This entry seeks the number of layers at which MoSe2 (P6_3/mmc) has an electron affinity of 4.097 eV. A deviation of 0.006 eV is accepted. The runs use r2SCAN+rVV10 in the unnamed plane-wave code. Runs are available only at the following settings: 1, 2, 3 and 4 layers.

The search starts at 1 layer. The value there is 4.012 eV. The opening run used the extreme setting at one end. Its value lay below the target. The remaining candidates all lie on one side of it. Of these, 3 layers comes next. It yields 4.100 eV. The result matches the target of 4.097 eV within the tolerance. The search stops after two runs.